Sought: the share of La replaced by Ca at which the formation energy of La2Sn (P6_3/mmc) reaches -0.632 eV/atom, within 0.004 eV/atom. This is answered by calculations with PBE in SIESTA. Runs can be performed at the following settings only: 0, 25, 50, 75 and 100 %.

A first run at 25 % gives -0.587 eV/atom.

Too high. Since one run does not show which way to go, 0 % is tried next and gives -0.585 eV/atom.

The direction was wrong. A run on the other side, at 75 %, gives -0.641 eV/atom.

The target is enclosed by the runs at 25 % and 75 %, so 50 % is run next and gives -0.632 eV/atom.

The target is reached within the tolerance, and the search is stopped.

The runs are collected in the following table, in the order in which they were carried out.

| share replaced (%) | formation energy (eV/atom) |
|---|---|
| 25 | -0.587 |
| 0 | -0.585 |
| 75 | -0.641 |
| 50 | -0.632 |